# Setting the minimum direct gap of H15C14SO (P-1) through the pressure

To find the pressure for which the minimum direct gap of H15C14SO (P-1) is 0.676 eV (within 0.010 eV), I ran a series of LDA calculations in VASP. The crystal structures had been relaxed with r2SCAN+D3(BJ) before these calculations. Only 0, 1, 2 and 4 GPa can be used as settings.

Starting at 2 GPa, I obtain 0.600 eV. Because the result is too low and a single point gives no direction, the next run was at 1 GPa. It yields 0.669 eV. This falls within the tolerance, which ends the search after two runs.